The strain along [100] under uniaxial stress at which the maximum atomic spin moment of Mn3FeNiPd3 (Imm2) reaches 3.752 μB, within 0.004 μB, is determined from PBE calculations performed with SIESTA 5.4.2. The crystal structures had been relaxed beforehand with PBEsol. Runs could be performed at -3, -1.5, 0, +1.5 and +3 % only.

At 0 %, a value of 3.728 μB is obtained. Since the value is too low and its dependence on the setting is not yet known, a run at -3 % is added, giving 3.683 μB. A straight line through the last two runs reaches the target at about +1.6 %. The nearest available setting, +1.5 %, gives 3.751 μB. This result is within the tolerance, so the search was concluded.

The calculations described above are collected below, ordered as they were performed.

| strain (%) | max. spin moment of an atom (μB) |
|---|---|
| 0 | 3.728 |
| -3 | 3.683 |
| 1.5 | 3.751 |